The aim is to find the strain along [110] under uniaxial stress at which the volume per atom of Cs2LiYCl6 (Fm-3m) reaches 28.05 Å³, within 0.02 Å³. This is determined by calculations with PBEsol in the unnamed plane-wave code. Calculations can be carried out only at the following settings: -1, 0, +1 and +2 %.

Starting at 0 %, the calculation gives 27.79 Å³. At this stage the result was too low. It is known that stretching a crystal usually gives it more volume. Accordingly, the search moved to +2 %, where the calculated value was 28.06 Å³. This satisfies the tolerance. In total the search comprised two runs.